Our search covers 12 crystals that contain iridium. The target is a density of states near the Fermi level of 0.33 states/eV per atom with a tolerance of 0.02 states/eV per atom. Each step is one calculation with LDA in SIESTA. A different method, r2SCAN, was used to relax the structures first. We start from what is known. The following table lists the mean atomic mass of each candidate.

| candidate | structure | mean atomic mass (u) |
|---|---|---|
| IrRuSiGe | P4mm | 99 |
| VIrRuGe | P4mm | 104 |
| PdIrGe | P4/nmm | 124 |
| Al6CuIr | P-6m2 | 52 |
| TiIrSi2 | P2_1/m | 74 |
| CaIrO3 | Cmcm | 56 |
| GaNiIrBi | Pmn2_1 | 132 |
| IrW | Cmmm | 188 |
| Cu2Ir | I4/mmm | 106 |
| Al6Cu2Ir | P2/m | 53 |
| TiIrSi4 | Amm2 | 59 |
| IrRu7 | P-6m2 | 112 |

A trend from earlier results guides the choice. Among crystals that contain iridium, those whose mean atomic mass is higher mostly have a density of states near the Fermi level that is higher.

The search opens with TiIrSi2, whose density of states near the Fermi level turns out to be 0.54 states/eV per atom. We are above the target, so the next crystal should have a lower mean atomic mass. Al6CuIr fits, with 52 u, and gives 0.34 states/eV per atom. The result lies within the tolerance, so we have found the crystal we wanted after two runs.